The question was at which share of Ba replaced by Sr the maximum zone-centre vibration frequency of Ba5Ta2Nb2O15 (P-3m1) would reach 876 cm⁻¹, within 2 cm⁻¹, and we answered it with PBEsol calculations in the unnamed code. Only the settings 0, 40, 60, 80 and 100 % are admissible for the calculations.

We started at 0 % and got 840 cm⁻¹. That first run, at the outermost setting, gave a value that was too low. Nothing lay past it, so we went the other way to 40 %, and the result was 853 cm⁻¹. We were moving the right way without getting there yet, so we pushed on to 60 % and got 861 cm⁻¹. We drew a straight line through the last two points, which hit the target near 98 %. We ran at 100 %, the closest setting we had, and got 883 cm⁻¹. Joining the last two results with a straight line pointed to about 87 % for the target. The run at 80 %, the nearest available setting, gave 877 cm⁻¹. That landed within the tolerance, which ended the search.